# Choosing the biaxial strain in the (0001) plane that gives Zn3HgTe2S2 (P3m1) a target mean nearest-neighbour distance

Here is a search problem. For Zn3HgTe2S2 (P3m1), at which biaxial strain in the (0001) plane does the mean nearest-neighbour distance come to 2.448 Å within 0.001 Å? The runs use PBEsol in VASP 6.6.1. Only the settings -1.5, -1, -0.5 and 0 % are open to us, so we work with these.

We start at 0 %. The result is 2.458 Å. The current value is too high, and stretching a crystal usually moves its atoms apart. Both together point to -1 % as the next setting. Running it gives 2.448 Å. This meets the target of 2.448 Å within the tolerance, which took two runs in all.